Search over the biaxial strain in the (001) plane for Al3GaAs2P2 (Pm), target mean nearest-neighbour distance 2.4237 Å, tolerance 0.0010 Å. Method PBE, program CP2K. Runs can be set up at -1, 0, +1 and +2 %. Intermediate settings are not possible.

The first calculation, at −1 %, yields 2.3995 Å. So far the value is too low. The next run uses 0 %, chosen because stretching a crystal usually moves its atoms apart. It gives 2.4083 Å.

Straight-line estimate: +1.8 %. Next run at the nearest available setting, +2 %. Result 2.4236 Å. That meets the target 2.4237 Å within tolerance. Search stopped after three runs.